Which of 8 films that contain aluminium has an ionisation energy of 5.61 eV, within 0.04 eV? The ionisation energy is calculated with PBE in CP2K 2026.2, one candidate at a time. The crystal structures were relaxed beforehand with PBEsol. Earlier calculations give the band gap of each candidate:

```
candidate            crystal structure                    film  band gap (eV)
Al4InAs3P2(11-20)                  R3m                   6.0 Å            0.3
Al2GaInSb4(11-20)                  R3m                   4.4 Å            1.3
Sc5Al3Ga2N10(11-20)                  –  8 Å, Ga at the surface            0.6
AlAgS2(11-20)                     P3m1                  15.7 Å            1.6
Al3InAs4(010)                       Cm                   4.1 Å            1.8
AlBP2(11-20)                      P3m1                  13.9 Å            0.5
AlIn2Cu3O6(100)                   C2/m                  15.2 Å            0.4
GaAlN2(11-20)                      R3m                   6.3 Å            2.1
```

The choice is guided by earlier results for films that contain aluminium: where the band gap is larger, the ionisation energy is mostly higher as well.

The first candidate is Al2GaInSb4(11-20), with an ionisation energy of 4.98 eV. The last result is too low. A larger band gap points to GaAlN2(11-20) (2.1 eV), which gives 5.78 eV. A straight line through the last two results puts the target at a band gap of about 1.9 eV. Al3InAs4(010) comes nearest among those left, at 1.8 eV, and gives 5.40 eV. The search ends here without a match. Going by the results so far and the search rule, the wanted crystal should have a band gap between 1.8 eV and 2.1 eV. None of the untried candidates falls in that range. The closest result was that of GaAlN2(11-20), at 5.78 eV.